Which of the crystals of space group R3m has the elastic constant C12 we want

Among 12 crystals of space group R3m, I searched for one with an elastic constant C12 of 42 GPa, within 4 GPa. The calculations used PBE in GPAW, one candidate per run. Earlier calculations give the mean nearest-neighbour distance of each candidate. Here they are:

```
candidate  mean nearest-neighbour distance (Å)
Si3Ge                                     2.38
NaAgBrCl                                  2.85
HfSiC2                                    1.98
SnPbTe3                                   3.05
GeTe                                      2.85
Li3GaIn                                   2.76
GeS                                       2.56
GeSe                                      2.67
TiGe2SnO6                                 1.96
AlAsO3                                    1.86
ZnHgS2                                    2.42
LiAlS2                                    2.25
```

The choice was guided by earlier results for crystals of space group R3m. In those, a larger mean nearest-neighbour distance mostly came with a lower elastic constant C12. The first candidate is Li3GaIn. Its elastic constant C12 comes out as 14 GPa. Too low, so I picked ZnHgS2, whose mean nearest-neighbour distance is smaller at 2.42 Å. Its result is 40 GPa. That settles it, after two runs in total.